# Determination of the share of Sn replaced by Ge at which Si3Sn (P3m1) attains a specified lattice parameter a

The aim is to find the share of Sn replaced by Ge at which Si3Sn (P3m1) has a lattice parameter a of 3.89 Å, to within 0.01 Å. Calculations were performed with MACE-MPA-0 using MACE 0.3.16. Calculations are available only at the following settings: 0, 33.3, 66.7 and 100 %.

At 33.3 %, the initial calculation yields 4.00 Å. As the result exceeds the target and its dependence is not yet known, a further run is made at 0 %. It gives 4.05 Å. The last step went the wrong way. A run on the other side, at 66.7 %, gives 3.94 Å. From the last two points, a linear estimate puts the target at roughly 97 %. The nearest setting is 100 %, where the result is 3.89 Å. This value lies within the tolerance of the target, and the search stops after four runs.